Searching crystals of three elements for a given longitudinal speed of sound

A crystal is sought among 11 crystals of three elements whose longitudinal speed of sound lies within 0.200 km/s of 6.989 km/s. The candidates are calculated in turn with PBEsol, run in VASP 6.6.1. The mean nearest-neighbour distance of each candidate is known from earlier calculations and is listed below.

| candidate | structure | mean nearest-neighbour distance (Å) |
|---|---|---|
| MgCd3O4 | Pm-3m | 2.3132 |
| Li8SO3 | Pm-3m | 2.0923 |
| RuWO4 | P-42_1m | 1.9384 |
| GaIn3Sb4 | Pmm2 | 2.7394 |
| KNa2Sb | Heusler | 3.3283 |
| Lu2CdS4 | spinel | 2.5629 |
| RbCdSb | P4/nmm | 3.1803 |
| Cd3HgTe4 | P-4m2 | 2.8127 |
| RuAsP | Pmn2_1 | 2.3389 |
| Zn2TeSe | Pmc2_1 | 2.4931 |
| AlTlSe2 | I4/mcm | 2.6083 |

For crystals of three elements, earlier results suggest that a larger mean nearest-neighbour distance usually comes with a lower longitudinal speed of sound, so the choice follows that trend. First, Li8SO3 is calculated, with a longitudinal speed of sound of 8.146 km/s. A candidate with a larger mean nearest-neighbour distance should bring the value down. The next one is RuAsP, whose mean nearest-neighbour distance is 2.3389 Å, and it gives 6.946 km/s. This crystal is the one sought, and the search ends.